Which of 10 crystals that contain nitrogen has a band gap of 0.28 eV, within 0.07 eV? We calculate the band gap for one candidate at a time, with WC in SIESTA. All structures had first been relaxed with a separate method, PBEsol. We already have the mean atomic mass for all of them, as listed below.

```
candidate,structure,mean atomic mass (u)
AlGaPN,P3m1,35.42
Sc5InN6,P2/m,35.30
GaN,zinc blende,41.87
TaNb4VN6,P4/mmm,57.30
CaSbCN,R3m,46.96
Al5GaN6,P31m,24.06
Al2InN3,P3m1,35.13
Zr3InCN3,P4/mmm,55.32
YSc2InN4,P2/m,43.71
AlIn2N3,P3m1,49.77
```

We can use a trend from earlier results: in crystals that contain nitrogen, a higher mean atomic mass usually comes with a smaller band gap. Starting with Al2InN3, we get a band gap of 1.29 eV. Since the value is too high, the next candidate has a higher mean atomic mass: YSc2InN4 with 43.71 u, giving 0.68 eV. From the last two results, a linear estimate gives a mean atomic mass of about 49.34 u. We take AlIn2N3, the nearest remaining crystal at 49.77 u, and get 0.28 eV. So this is the crystal we wanted, found after three runs.